Selecting among indium-doped crystals that contain germanium by substitution energy

The search covers 12 indium-doped crystals that contain germanium and stops at one whose substitution energy is 1.75 eV, within 0.10 eV. Calculations use PBEsol in VASP, one candidate per run.

For each candidate, the distance to the site's neighbours is already known from earlier calculations:

| candidate | crystal structure | defect | mean distance to neighbours (Å) |
|---|---|---|---|
| Ni4Pd3SiGe4 | I4mm | In-doped, cell of 24 atoms | 2.71 |
| Si3Ge2Sn | P3m1 | In-doped, cell of 24 atoms | 2.56 |
| Si5GeN8 | Pm | In-doped, cell of 28 atoms | 2.01 |
| ZnCu2GeS4 | I-42m | In-doped, cell of 40 atoms | 2.45 |
| Co4Si3Ge | R3 | In-doped, cell of 32 atoms | 2.63 |
| Hf6Ni16Ge7 | Fm-3m | In-doped, cell of 29 atoms | 2.47 |
| Ta6SiGe | Pm-3 | In-doped, cell of 32 atoms | 2.96 |
| GeSb2Te4 | R-3m | In-doped, cell of 28 atoms | 3.00 |
| TiGeO4 | Cmmm | In-doped, cell of 24 atoms | 2.11 |
| Mg2GeSnO6 | R3 | In-doped, cell of 40 atoms | 2.17 |
| SiGe2Sn | R3m | In-doped, cell of 28 atoms | 2.58 |
| NaLiGeTeO6 | R3 | In-doped, cell of 40 atoms | 2.14 |

In indium-doped crystals that contain germanium, the substitution energy is mostly lower when the distance to the site's neighbours is larger, as earlier results show. The search uses this trend to pick candidates.

First calculated is In-doped Si5GeN8. Its substitution energy comes out as 6.35 eV.

To lower the result, the search moves to a larger distance to the site's neighbours, choosing In-doped Ni4Pd3SiGe4 (2.71 Å). Its result is 1.34 eV.

The linear estimate from the last two results is a distance to the site's neighbours of about 2.65 Å. The closest remaining candidate is In-doped Co4Si3Ge, with 2.63 Å. It gives 1.70 eV.

This crystal meets the target of 1.75 eV, found after three runs.